At what biaxial strain in the (100) plane does the volume per atom of BiSBr (Pnma) come to 27.52 Å³, within 0.09 Å³? Calculations with PBE+D3(BJ) in VASP 6.6.1 provide the answer. I could run the calculations only at the following settings: -3, -1.5, 0, +1.5 and +3 %.

At 0 %, the first calculation yielded 26.80 Å³.

It is known that stretching a crystal usually gives it more volume. Because the current value was too low, this pointed to +3 % as the next setting, and the run there gave 27.73 Å³.

Since the target falls between the values at 0 % and +3 %, the next run was at +1.5 %, between the two. The result was 27.27 Å³.

The search ended without a match. The target of 27.52 Å³ falls between the results for the neighbouring settings +1.5 % and +3 %, but both lie outside the tolerance. I report +3 % as the closest, at 27.73 Å³, and linear interpolation places the target near +2.3 %.

The runs described above are listed below in the order in which I carried them out.

```
strain (%)	volume per atom (Å³)
0	26.80
3	27.73
1.5	27.27
```